### Screening crystals that contain silicon for a target volume per atom

The search covers 9 crystals that contain silicon. For each candidate, UPET 0.3.1 calculates the volume per atom with PET-OMat-S. The target is 10.6 Å³, with a tolerance of 0.5 Å³. The search uses the known mean atomic mass of each candidate, given below.

| candidate | structure | mean atomic mass (u) |
|---|---|---|
| Ta2SiC | R-3m | 100.50 |
| ZnSi2GeN4 | I-4 | 31.28 |
| ZnNiSi2O6 | C2/c | 27.62 |
| LaAlSi | I4_1md | 64.66 |
| SiC | I-4m2 | 20.05 |
| SiGe | R-3m | 50.36 |
| Nb5Si3 | P6_3/mcm | 68.60 |
| NiRu2Si6 | P-3m1 | 47.70 |
| Si5GeSn2 | Cm | 56.31 |

Earlier results for crystals that contain silicon show that those with a higher mean atomic mass mostly have a larger volume per atom. This guides the choice of candidates.

1. The first calculation is for ZnSi2GeN4. The volume per atom is 11.5 Å³.
2. The result lies above the target. The search moves to a lower mean atomic mass. The next candidate is ZnNiSi2O6, with 27.62 u. It yields 11.3 Å³.
3. Since the value is too high, the next crystal needs a lower mean atomic mass. SiC has a mean atomic mass of 20.05 u. Its calculated value is 10.8 Å³.

Its result matches the target of 10.6 Å³ within the tolerance. This crystal is the one sought.